Matching a chosen transverse speed of sound within crystals of three elements

This search goes through 10 crystals of three elements one at a time, calculating the transverse speed of sound with SevenNet-l3i5 in SevenNet, until one reaches 1.43 km/s within 0.09 km/s.

The table below gives the mean nearest-neighbour distance of every candidate, taken from earlier calculations.

| candidate | structure | mean nearest-neighbour distance (Å) |
|---|---|---|
| Ti3SiC4 | P-43m | 1.9755 |
| HfGa6W | C2/m | 2.6995 |
| ReMoO6 | P4/mmm | 1.8974 |
| HfNbNi2 | P4/mmm | 2.6806 |
| Si3Pb3N8 | R3 | 1.8505 |
| FeCo2Si6 | P-3m1 | 2.3112 |
| CuSi2P3 | Imm2 | 2.2429 |
| Ti3InN2 | P6_3/mmc | 2.2445 |
| CoIrMo | Imma | 2.5380 |
| AlCuPt2 | I-4m2 | 2.6428 |

Previous results suggest that, for crystals of three elements, the transverse speed of sound is mostly lower where the mean nearest-neighbour distance is larger. Candidates are picked with this in mind.

We begin with HfNbNi2. Its transverse speed of sound is calculated as 1.63 km/s.

Since that is too high, HfGa6W is run next for its larger mean nearest-neighbour distance (2.6995 Å). It gives 1.42 km/s.

This crystal is the one sought, and the search ends.